## Volume per atom of Zr5CuPb3 (P6_3/mcm) as a function of biaxial strain in the (0001) plane

At which biaxial strain in the (0001) plane does the volume per atom of Zr5CuPb3 (P6_3/mcm) reach 22.050 Å³, within 0.030 Å³? We answer this with calculations using MACE-MPA-0 in MACE. The available settings are -1, -0.5, 0, +0.5 and +1 %. Values between them cannot be run.

The first setting tried is 0 %, which gives 22.302 Å³. At this point the result is too high. It is known that stretching a crystal usually gives it more volume. Applying this, the next setting is -1 %, and the run gives 22.030 Å³. This is within the tolerance, so the search ends.